### A crystal with a prescribed surface energy from among films that contain magnesium

Which of 10 films that contain magnesium reaches a surface energy of 0.843 J/m², within 0.050 J/m²? To answer this, I computed the surface energy of one candidate at a time with PET-MAD-S 1.6+D3(BJ) in UPET.

From earlier calculations, I compiled the mean nearest-neighbour distance of all candidates, as listed below.

| candidate | crystal structure | film | mean nearest-neighbour distance (Å) |
|---|---|---|---|
| MgZnO2(11-20) | P3m1 | 9.9 Å | 1.92 |
| MgZn3Hg2O6(100) | C2 | 5.1 Å | 1.90 |
| SrMg2Bi2(11-20) | P-3m1 | 9.6 Å | 2.98 |
| Mg6Te5Se(10-10) | P-3m1 | 3.6 Å | 2.65 |
| Mg2SiSnN4(100) | I-4 | 4.7 Å | 1.89 |
| MgTa2O6(110) | Pmn2_1 | 8.9 Å | 1.87 |
| Mg2Ge(111) | antifluorite | 3.7 Å | 2.70 |
| BaMgC2O6(11-20) | R-3m | 10.2 Å | 1.49 |
| Ba2MgSO6(110) | Fm-3m | 8.2 Å | 1.93 |
| MgSiN2(010) | Pna2_1 | 16.2 Å | 1.80 |

Earlier results for films that contain magnesium show that those with a larger mean nearest-neighbour distance mostly have a lower surface energy. I used this trend to guide the choice of candidates.

I started the search with SrMg2Bi2(11-20), whose surface energy came out as 0.729 J/m². Since the result is below the target, the next candidate was Mg2Ge(111), with a smaller mean nearest-neighbour distance of 2.70 Å. This gave 0.819 J/m². This crystal is therefore the one I was looking for.